Controlling the lattice parameter a of WMoTe4 (P-6m2) with the share of Te replaced by S: a worked exercise

Exercise: find the share of Te replaced by S for which the lattice parameter a of WMoTe4 (P-6m2) equals 3.19 Å to within 0.02 Å. We use optB88-vdW, as implemented in CP2K. Runs are possible only at the settings 0, 25, 50, 75 and 100 %.

A first calculation at 0 % yields 3.62 Å. The first setting lies at the end of the range. Its value is too high. So the search continues on the one side that is left, with 25 %. This gives 3.50 Å.

From the last two points, a straight line predicts the target at roughly 90 %. We choose 100 %, which is closest. The result is 3.19 Å. At 100 % we obtain 3.19 Å. This lies within the tolerance, so the answer is 100 %. The search used three runs.

The table below lists all runs described above. They appear in the order in which they were made.

```
share replaced (%)  a (Å)
0                    3.62
25                   3.50
100                  3.19
```